**Screening crystals of space group Pna2_1 by band gap**

Among 10 crystals of space group Pna2_1, which one reaches a band gap of 3.174 eV, within 0.200 eV? Calculations with r2SCAN in VASP 6.6.1 go through them one at a time.

Each candidate's mean atomic mass is already available. Here they are.

```
candidate  mean atomic mass (u)
InAgS2                     71.7
MgGeSb2                    85.1
CdSb2                     118.6
WMoC                       97.3
BeSiN2                     16.3
Ga2O3                      37.5
Al2O3                      20.4
CdTiO3                     41.7
MnSiN2                     27.8
ScInO3                     41.6
```

The choice is guided by a trend seen earlier for crystals of space group Pna2_1: those with a higher mean atomic mass tend to have a smaller band gap.

The search opens with InAgS2, and the result is 0.961 eV.

Below target. Next is Ga2O3, chosen for its lower mean atomic mass (37.5 u), and it gives 3.136 eV.

This crystal meets the target, so the search is done.